# Zn5HgSe2S4 (Cm): finding the share of Zn replaced by Mg that gives the wanted lattice parameter c

I want to know at which share of Zn replaced by Mg the lattice parameter c of Zn5HgSe2S4 (Cm) reaches 6.653 Å, within 0.010 Å. I answer this with r2SCAN calculations in the unnamed plane-wave code. The available runs cover 0, 20, 60, 80 and 100 % and nothing in between.

My first calculation is at 60 %. It gives 6.563 Å. The value is too low. With a single run I cannot tell the direction, so I make a second run at 80 %, which gives 6.604 Å. Since the last step fell short, I continue to 100 % and get 6.650 Å. This lies close enough to the target of 6.653 Å, and I stopped after three runs.